The aim was to find the pressure at which the density of ZrWMoO8 (Cm) reached 5.642 g/cm³, within 0.090 g/cm³. This was done with PBEsol calculations in Quantum ESPRESSO. Only the settings 0, 3, 6 and 12 GPa were available for the runs.

A first run was made at 0 GPa and gave 4.557 g/cm³. At this stage the result was too low. It is known that pressure raises the density, so the search moved to 3 GPa. There the value was 5.627 g/cm³. The search was therefore finished, having reached 5.642 g/cm³ within the tolerance.